**Screening films with (100) faces for a target band gap**

Among 9 films with (100) faces, we look for one with a band gap of 1.417 eV within 0.100 eV, calculating candidates one at a time with r2SCAN in the unnamed plane-wave code. The mean nearest-neighbour distance of each candidate, known from earlier calculations, is listed below.

| candidate | crystal structure | film | mean nearest-neighbour distance (Å) |
|---|---|---|---|
| Sc2GaN3(100) | Cmc2_1 | 16.1 Å | 2.003 |
| SrCaTi2O6(100) | I-42m | 5.5 Å | 1.948 |
| NiCu5(100) | C2/m | 6.1 Å | 2.485 |
| BaAg2Ge2(100) | I4/mmm | 4.6 Å | 2.695 |
| In3AsP2(100) | Imm2 | 8.4 Å | 2.547 |
| SiGeN2O(100) | P2_1 | 14.3 Å | 1.680 |
| SrZrTiPbO6(100) | I-4 | 5.7 Å | 1.982 |
| TaNb4Ru5(100) | C2/m | 6.6 Å | 2.586 |
| Zr2TaGe2(100) | P4/mbm | 6.9 Å | 2.694 |

Since earlier results for films with (100) faces show that a larger mean nearest-neighbour distance mostly goes with a smaller band gap, the choice follows this trend.

The first candidate, NiCu5(100), gives 0.000 eV. A smaller mean nearest-neighbour distance should raise the result, so Sc2GaN3(100) (2.003 Å) is calculated next, giving 1.379 eV. This result is within tolerance of the target, so this is the crystal sought.